The aim is to find the pressure that brings the mean nearest-neighbour distance of TaNb3N4 (P2_1/m) to 2.130 Å, to within 0.002 Å. Each run is a calculation with SevenNet-l3i5 in SevenNet. Calculations are available only at 0, 3, 6 and 12 GPa.

The search begins at 0 GPa, which gives 2.145 Å. So far the value is too high. It is known that pressure usually brings the atoms closer together, and this points to 3 GPa as the next setting. The calculation there gives 2.140 Å. That moved toward the target without reaching it. The next run goes further, to 12 GPa, and gives 2.124 Å. A straight line through the last two runs reaches the target at about 8.6 GPa. The nearest available setting is 6 GPa, which gives 2.134 Å. No available setting meets the target of 2.130 Å. Its value lies between the results for the neighbouring settings 6 GPa and 12 GPa, but both miss the tolerance. The nearest is 6 GPa, at 2.134 Å, and a linear interpolation places the target at about 8.4 GPa.

The runs are listed here in the order in which they were made.

\begin{tabular}{lr}
\hline
pressure (GPa) & mean nearest-neighbour distance (Å) \\
\hline
0 & 2.145 \\
3 & 2.140 \\
12 & 2.124 \\
6 & 2.134 \\
\hline
\end{tabular}